# Finding the pressure that gives Te (P3_121) a chosen density

For Te (P3_121), which pressure gives a density of 7.32 g/cm³, to within 0.04 g/cm³? Calculations with LDA, run in Quantum ESPRESSO, will tell us. The runs are restricted to 0, 1.5, 3, 4.5 and 6 GPa, and no other settings can be used.

A first run at 0 GPa yields 6.82 g/cm³. The current value is too low, and pressure raises the density. This points towards 1.5 GPa, where the result is 7.05 g/cm³. From a straight line through the two most recent points, the target lies near 3.3 GPa. At 3 GPa, the nearest available setting, the result is 7.25 g/cm³. The last step went in the right direction but not far enough, so the next run is at 4.5 GPa. It gives 7.43 g/cm³. No available setting meets the target. The results for the neighbouring settings 3 GPa and 4.5 GPa bracket 7.32 g/cm³, yet both lie outside the tolerance. The best we can do is 3 GPa, which gives 7.25 g/cm³, and linear interpolation puts the target at roughly 3.6 GPa.